Minimum direct gap of SrCaHf2O6 (P4/mmm) as a function of pressure

At which pressure does the minimum direct gap of SrCaHf2O6 (P4/mmm) equal 3.84 eV, within 0.01 eV? PBE calculations in CP2K are used to answer this. Runs are available at 0, 3, 6 and 12 GPa and at no intermediate or further settings.

The run at 0 GPa is the first and gives 3.81 eV. With the first run at the edge of the range giving too low a value, the search could only move in one direction. 3 GPa was therefore used next and gave 3.84 eV. This is within the tolerance, so the search ends after two runs.